For SrTiZnNi2 (Amm2), we vary the biaxial strain in the (001) plane and calculate the strain normal to the plane with PBEsol in Quantum ESPRESSO 7.5 until it meets 1.17 %, within 0.20 %. Only the settings -2, -1, +1 and +2 % are available for runs.

The search begins at +2 %, with a result of -2.31 %. Because a crystal that is stretched in a plane usually gets thinner across it, a result that is too low points to -1 % as the next setting. That run gives 1.17 %. This value falls within the tolerance, and the search concludes.